We want to find the strain along [111] under uniaxial stress at which the minimum optical phonon frequency of Mg2Si (antifluorite) reaches 260.7 cm⁻¹, within 0.5 cm⁻¹. We answer this with calculations using r2SCAN in GPAW. Only the following settings are possible for the runs: 0, +0.8, +1.6 and +2.4 %.

We begin with a run at +1.6 %. It gives 257.1 cm⁻¹. This is too low. One run does not show which way to go. So we make a second run at +0.8 %. It gives 260.4 cm⁻¹. This is within the tolerance of the target, so the search ends.